# Screening crystals that contain oxygen for a target elastic constant C13

Which of these 13 crystals that contain oxygen has an elastic constant C13 of 62.73 GPa, within 2.00 GPa? I calculated the elastic constant C13 one candidate at a time with CHGNet 0.3.0 in the chgnet package.

Here is the volume per atom for each candidate, taken from earlier calculations.

```
candidate,volume per atom (Å³)
SiO2 (rutile),8.038
La3Al2FeO9 (P4/mmm),11.476
ScMn2BiO6 (R3),12.293
Sr2MnSnO6 (P4/mmm),12.905
GeO2 (rutile),9.740
LaZr2CuO6 (P4/mmm),14.230
La2ScFeO6 (P4/mmm),12.960
HfNiO3 (R-3),11.517
Ba2ZrO4 (I4/mmm),17.573
La2TiNiO6 (P4/mmm),12.205
Fe2RuBiO6 (R3),12.169
Ba2Fe2Se2Cl2O (I4/mmm),22.943
La2CdNiO6 (R-3),12.916
```

Guide for the choice: in earlier results for crystals that contain oxygen, those with a larger volume per atom mostly have a lower elastic constant C13.

1. Candidate 1 is HfNiO3, with an elastic constant C13 of 89.49 GPa.
2. The result is above the target, so the next candidate should have a larger volume per atom. Ba2ZrO4 has 17.573 Å³ and comes out at 63.78 GPa.

So this crystal is the one, and no further candidates need checking.